Which strain along [111] under uniaxial stress gives the target density for TiN (rock salt)

I wanted to find the strain along [111] under uniaxial stress at which TiN (rock salt) had a density of 5.379 g/cm³, to within 0.004 g/cm³, and ran SevenNet-l3i5 calculations in SevenNet 0.13.0 to find it. I was limited to runs at -2, -1, 0, +1 and +2 %, so no intermediate settings were tried.

The starting point was +2 %, and the run there gave 5.309 g/cm³.

The result so far was too low, and stretching a crystal usually lowers its density. That pointed to +1 % as the next setting, which gave 5.330 g/cm³.

A linear estimate from the previous two points gave about -1.3 %. I ran the nearest available setting, -1 %, which gave 5.371 g/cm³.

The result had moved toward the target without reaching it, so I pushed on to -2 % and got 5.391 g/cm³.

In the end there was no suitable setting. The target of 5.379 g/cm³ fell between the results of -2 % and -1 %, adjacent settings whose values both lay outside the tolerance. The nearer one was -1 %, with 5.371 g/cm³, and a linear estimate placed the target near -1.4 %.